The aim here is to find the strain along [0001] under uniaxial stress that gives GaInAsN (P3m1) a volume per atom of 18.97 Å³ within 0.02 Å³. All calculations were done with PBEsol in VASP. Only -1.2, 0, +1.2 and +2.4 % can be used as settings.

Starting at +2.4 %, I obtain 19.10 Å³.

I found the value to be too high. As stretching a crystal usually gives it more volume, the next setting to try was +1.2 %, and it gave 18.97 Å³.

The value is within the tolerance, so the search was complete after two runs.